### Finding the biaxial strain in the (0001) plane that gives Ti5Al2C3 (R-3m) a target mean nearest-neighbour distance

We look for the biaxial strain in the (0001) plane at which Ti5Al2C3 (R-3m) has a mean nearest-neighbour distance of 2.2246 Å, within 0.0010 Å, using LDA calculations in the unnamed plane-wave code. Calculations are available only at the following settings: 0, +1, +2 and +3 %.

We start at +1 % and obtain 2.2331 Å. The value so far is too high. Since stretching a crystal usually moves its atoms apart, the next run moves to 0 %, which gives 2.2243 Å. That falls within the tolerance, which ends the search. It took two runs in total.